The task is to find which of 12 crystals that contain zirconium has a formation energy of -0.67 eV/atom, within 0.10 eV/atom. The formation energy is calculated for one candidate at a time, with PBEsol in Quantum ESPRESSO. Previous calculations provide the volume per atom of all candidates. The table below lists them.

<table>
<tr><th>candidate</th><th>volume per atom (Å³)</th></tr>
<tr><td>Zr2Hf2VN5 (R-3m)</td><td>10.978</td></tr>
<tr><td>ZrRuTe (half-Heusler)</td><td>20.393</td></tr>
<tr><td>Zr5CrN6 (Pmmm)</td><td>11.344</td></tr>
<tr><td>SrZrO3 (Pnma)</td><td>13.668</td></tr>
<tr><td>ZrHf (WC type)</td><td>22.058</td></tr>
<tr><td>ZrN (WC type)</td><td>12.059</td></tr>
<tr><td>Zr3Nb2O10 (C2/m)</td><td>10.537</td></tr>
<tr><td>Sc2ZrAs2S2 (Pmmm)</td><td>20.623</td></tr>
<tr><td>Zr4HfSe10 (I4/m)</td><td>22.899</td></tr>
<tr><td>Sr2ZrTiSe6 (P4/mmm)</td><td>26.089</td></tr>
<tr><td>ZrHfNb2O8 (Pmm2)</td><td>10.622</td></tr>
<tr><td>KYZr2O6 (P4/mmm)</td><td>13.541</td></tr>
</table>

Among crystals that contain zirconium, a larger volume per atom mostly goes with a higher formation energy. The search uses this to pick candidates.

1. The first candidate is ZrHf. Its formation energy comes out as 0.00 eV/atom.
2. This result is too high. A crystal with a smaller volume per atom is therefore next. This is ZrRuTe, with a volume per atom of 20.393 Å³. It gives -0.71 eV/atom.

This value is close enough to the target. No further crystal is checked.